I looked for a crystal among 10 crystals that contain lead with a minimum direct gap of 2.7 eV, give or take 0.1 eV. Each candidate was calculated in turn with LDA in GPAW 26.7.0. I used structures that had already been relaxed with rev-vdW-DF2. Known mean atomic mass of the candidates:

```json
[
  {"candidate": "SnPbSe2", "structure": "Pmn2_1", "mean atomic mass (u)": 121},
  {"candidate": "Sn3Pb5TeSe7", "structure": "Pm", "mean atomic mass (u)": 130},
  {"candidate": "SnPb3O4", "structure": "P4mm", "mean atomic mass (u)": 101},
  {"candidate": "BaSn2PbF8", "structure": "C2/m", "mean atomic mass (u)": 61},
  {"candidate": "PbSeO3", "structure": "P2_1/m", "mean atomic mass (u)": 67},
  {"candidate": "ZnPbSe2", "structure": "P-6m2", "mean atomic mass (u)": 108},
  {"candidate": "SnPbTeSe", "structure": "Pmn2_1", "mean atomic mass (u)": 133},
  {"candidate": "ZnPbSe2", "structure": "P3m1", "mean atomic mass (u)": 108},
  {"candidate": "MgPbSe2", "structure": "P3m1", "mean atomic mass (u)": 97},
  {"candidate": "BePbS2", "structure": "P3m1", "mean atomic mass (u)": 70}
]
```

Among crystals that contain lead, a higher mean atomic mass has mostly gone with a smaller minimum direct gap in earlier results, so I let that guide which candidate to try.

1. I started with MgPbSe2, which gives 1.2 eV.
2. To bring the value up I chose PbSeO3, with a lower mean atomic mass (67 u). It gives 2.7 eV.

This crystal fits the target within the tolerance, and I stopped the search after two runs.